## How to set the pressure so that Ti2TaVSi4 (Pmm2) reaches a chosen lattice parameter c

To find the pressure that brings the lattice parameter c of Ti2TaVSi4 (Pmm2) to 4.290 Å (within 0.010 Å), I ran a series of PBEsol calculations with GPAW. The choice is limited to 0, 4, 8, 12 and 16 GPa, so any answer has to be one of those.

The first run, at 0 GPa, gives 4.355 Å. The value so far is too high. Since pressure usually shortens the lattice parameters, the next setting to try is 8 GPa, and that gives 4.244 Å. A straight line through the last two runs reaches the target at about 4.7 GPa. The nearest available setting is 4 GPa, which gives 4.295 Å. That is within the tolerance, so the search stops here.